Question: at which share of S replaced by N does the volume per atom of ScS (rock salt) reach 13.52 Å³, within 0.30 Å³? The answer is obtained from PBE calculations in Quantum ESPRESSO. Calculations are available only at 0, 33.3, 66.7 and 100 %.

The search begins at 33.3 % with a result of 15.63 Å³. The result lies above the target. To find out which way the value moves, a run at 100 % is made, giving 11.47 Å³. By a linear estimate from the two latest runs, the target lies at about 67 %. The run is made at 66.7 %, the nearest possible setting, and gives 13.53 Å³. The deviation from the target 13.52 Å³ is within the tolerance, so the search stops here.